The question here is which pressure gives Fe2NiPd (P3m1) a lattice parameter a of 2.56 Å, within 0.01 Å, and we settled it with EAM calculations in LAMMPS 22 Jul 2025. Calculations are available only at 0, 5, 10 and 15 GPa, so the answer is limited to these settings.

At 5 GPa, the starting point, the result is 2.58 Å.

So far the result is too high. Because pressure usually shortens the lattice parameters, the search continued with 10 GPa and obtained 2.56 Å.

The result falls within the tolerance, so no further runs are needed. In total the search took two runs.